Finding the strain along [001] under uniaxial stress at which Ge2N2O (Cmc2_1) attains a chosen band gap

This section concerns the strain along [001] under uniaxial stress needed for the band gap of Ge2N2O (Cmc2_1) to reach 2.633 eV, within a tolerance of 0.010 eV. I ran PBE calculations in VASP at successive settings. Calculations can be carried out only at the following settings: -1.2, 0, +1.2 and +2.4 %.

The first run, at 0 %, gave 2.581 eV. With the result below the target and no direction yet known, I tried -1.2 % next, which gave 2.634 eV. This is close enough to 2.633 eV to fall within the tolerance, so no further runs were needed.